Among 9 crystals that contain niobium, the workflow searches for one with a formation energy of −2.730 eV/atom within 0.050 eV/atom. The formation energy is obtained from PBE calculations in GPAW 26.7.0, one candidate at a time.

Earlier calculations provide the mean nearest-neighbour distance for every candidate, as shown in the following table.

| candidate | mean nearest-neighbour distance (Å) |
|---|---|
| TaNbMo (P3m1) | 2.7798 |
| NbGe3 (Pm-3n) | 2.6628 |
| TiNbCN (P-6m2) | 2.0876 |
| TaNb3Bi4 (C2) | 2.8827 |
| NbCoNiIr (Pmmm) | 2.6366 |
| NbRe (Cmmm) | 2.7593 |
| TaNb4N5 (Amm2) | 2.2262 |
| Ta3NbO10 (Pmm2) | 1.9383 |
| NbSi3Ge2C2 (Cm) | 2.0609 |

Earlier results for crystals that contain niobium show that those with a larger mean nearest-neighbour distance mostly have a higher formation energy. The next candidate is chosen with this in mind.

1. The first calculation is for TaNb4N5. Its formation energy comes out as −1.164 eV/atom.
2. The result is above the target. The search therefore moves to a crystal with a smaller mean nearest-neighbour distance, NbSi3Ge2C2 (2.0609 Å), which gives 0.086 eV/atom.
3. With NbSi3Ge2C2, the result moved away from the target instead of toward it. The mean nearest-neighbour distance is a useful guide but not a complete one, and the search continues. Because the value is too high, the search turns to Ta3NbO10, which has a smaller mean nearest-neighbour distance (1.9383 Å). The calculation gives −2.738 eV/atom.

This crystal is the one that was looked for, so the search ends here.